Among 14 crystals of two elements, one is sought whose maximum zone-centre phonon frequency without LO shift equals 677.84 cm⁻¹, to within 20.00 cm⁻¹. Candidates are calculated one after another with RPBE, using VASP 6.6.1. The table below lists the mean nearest-neighbour distance of every candidate, taken from earlier calculations.

\begin{tabular}{lr}
\hline
candidate & mean nearest-neighbour distance (Å) \\
\hline
ReO3 (ReO3 type) & 1.907 \\
RuAs2 (Pnnm) & 2.479 \\
LaP (rock salt) & 3.048 \\
SiGe7 (Pmm2) & 2.489 \\
TaC (rock salt) & 2.249 \\
PbF2 (fluorite) & 2.614 \\
ZnAu (CsCl type) & 2.791 \\
RuP2 (Pnnm) & 2.292 \\
CdF2 (fluorite) & 2.417 \\
HfN (rock salt) & 2.280 \\
GaAs (wurtzite) & 2.510 \\
ZrRu (CsCl type) & 2.849 \\
MnZn (CsCl type) & 2.639 \\
AlP (zinc blende) & 2.398 \\
\hline
\end{tabular}

Earlier results for crystals of two elements show that those with a larger mean nearest-neighbour distance mostly have a lower maximum zone-centre phonon frequency without LO shift, and this tendency guides the choice of candidates.

The first calculation concerns SiGe7 and yields a maximum zone-centre phonon frequency without LO shift of 362.51 cm⁻¹. The value lies below the target. The next candidate is therefore ReO3, with a smaller mean nearest-neighbour distance of 1.907 Å, and its calculation yields 666.58 cm⁻¹. The value lies within the tolerance of the target, and the crystal sought has been identified after two runs.